We seek, among 8 crystals of space group P2_1/c, a crystal whose mean nearest-neighbour distance equals 2.82 Å to within 0.03 Å. Each candidate is computed in turn with LDA in SIESTA. Each candidate's mean atomic mass, available beforehand, is tabulated below.

```
candidate  mean atomic mass (u)
ZnNiS4                    42.05
CoCuTe4                  105.48
TiO2                      26.62
CdSb4                    119.89
IrAs2                    114.02
LiScTe4                   93.72
HfO2                      70.16
ZrO2                      41.07
```

Guided by earlier results for crystals of space group P2_1/c, in which a higher mean atomic mass mostly accompanies a larger mean nearest-neighbour distance, the search picks candidates accordingly. The first candidate, ZnNiS4, gives a mean nearest-neighbour distance of 2.18 Å. A higher mean atomic mass is needed, and CoCuTe4 (105.48 u) is calculated next, returning 2.54 Å. Since the value is too low, CdSb4 is tried next, having a higher mean atomic mass of 119.89 u. It yields 2.85 Å. The result matches the target of 2.82 Å, so this crystal is the one sought.